**BaSrTi2O6 (Fm-3m): shear strain between [001] and [110] required for a target band gap**

At what shear strain between [001] and [110] does the band gap of BaSrTi2O6 (Fm-3m) come to 2.903 eV, within 0.005 eV? This is settled by calculations with HSE03 in VASP 6.6.1. Before these calculations, the structures were relaxed with PBE. Calculations are available only at 0, +1.12, +2.25 and +3.38 %.

At +1.12 %, the first run yields 2.873 eV.

The value is too low, but one run cannot show the direction. A second run at +2.25 % gives 2.840 eV.

A linear estimate from the last two runs puts the target near +0.1 %. The closest setting available is 0 %, which gives 2.902 eV.

This is close enough to the target, and three runs suffice.